Screening crystals of three elements by volume per atom

The task: find, among 10 crystals of three elements, a crystal whose volume per atom equals 25.1 Å³ to within 0.6 Å³. PBE+U calculations in VASP handle one candidate at a time.

Each candidate comes with a known mean atomic mass, listed below.

```
candidate  structure  mean atomic mass (u)
Eu5W2B6         R-3m                    92
CrCu2F5         C2/c                    34
K2V8O17         C2/m                    28
Eu6Mg23B       Fm-3m                    49
Cr2CoO4       spinel                    32
V2S3O9            P1                    24
K3Fe2O4         Fdd2                    33
Mn9Zn3O16         C2                    34
Mn7HgO12         R-3                    39
Nd2EuSe4       I-42d                   108
```

We let earlier results guide the choice: for crystals of three elements, the volume per atom is mostly larger where the mean atomic mass is higher. First we compute CrCu2F5 and find a volume per atom of 12.5 Å³. Too low, so we turn to a higher mean atomic mass and pick Nd2EuSe4 (108 u). The result is 26.3 Å³. Fitting a straight line to the last two results places the target at a mean atomic mass of about 102 u. Eu5W2B6, at 92 u, is the closest of those left, and its result is 19.6 Å³. To meet the target of 25.1 Å³, the wanted crystal should have a mean atomic mass between 92 u and 108 u, as the rule and the results so far indicate. No candidate that remains untried lies there. The search ends with Nd2EuSe4 nearest, at 26.3 Å³.